The question here is which volume per atom brings the pressure of V (fcc) to −7.3 GPa, within 2.0 GPa. We answer it with RPBE calculations in the unnamed code. Results can be obtained for 12.548, 13.689, 14.829 and 15.97 Å³ and nothing in between.

A first calculation at 13.689 Å³ yields 7.3 GPa.

Physics gives a clear hint here, since a smaller volume means a higher pressure. As the value so far is too high, the next step is 14.829 Å³, which yields −6.0 GPa. This meets the target of −7.3 GPa within the tolerance, so no further runs are needed. In all, the search took two runs.